### Searching over the biaxial strain in the (0001) plane for a target minimum direct gap in InBSbP (R3m)

In this example we ask at which biaxial strain in the (0001) plane the minimum direct gap of InBSbP (R3m) reaches 0.79 eV, within 0.02 eV. We answer the question with calculations using PBEsol in Quantum ESPRESSO 7.5. In the present case, a calculation can be run at -1.5, 0, +1.5 and +3 % only.

We begin at 0 % and obtain 0.65 eV. This is too low. Since a single run does not tell us in which direction to go, we make a second run at +3 %, which gives 0.39 eV. The last two runs define a straight line, which crosses the target at approximately -1.6 %. At the nearest available setting, -1.5 %, we obtain 0.79 eV. Since this value is close enough to the target of 0.79 eV, the search is complete. It took three runs.

All of the calculations described above are gathered below, listed in the order in which they were made.

| strain (%) | minimum direct gap (eV) |
|---|---|
| 0 | 0.65 |
| 3 | 0.39 |
| -1.5 | 0.79 |